Screening crystals of space group F-43m that contain silicon for a target elastic constant C11

Which of 8 crystals of space group F-43m that contain silicon has an elastic constant C11 of 334.82 GPa, within 9.00 GPa? The elastic constant C11 is calculated for one candidate at a time with PBEsol in GPAW 26.7.0. The candidates and their formation energy, as found in earlier calculations, are as follows.

| candidate | formation energy (eV/atom) |
|---|---|
| Si7PbC8 | 0.060 |
| Si7SnC8 | -0.061 |
| SiCO4 | -1.692 |
| TiSiO4 | -2.873 |
| BeFeNiSi | -0.538 |
| SnSiO4 | -1.978 |
| SiGeO4 | -2.105 |
| Si7GeC8 | -0.165 |

In earlier results for crystals of space group F-43m that contain silicon, formation energy and elastic constant C11 have mostly risen together, a higher formation energy going with a higher elastic constant C11. This helps decide which candidate to try.

The first candidate is TiSiO4, with an elastic constant C11 of 138.42 GPa.

The result is below the target. The next candidate, BeFeNiSi, has a higher formation energy of -0.538 eV/atom and gives 340.08 GPa.

Since the value is within the tolerance, this crystal is the answer, and no further crystals need to be checked.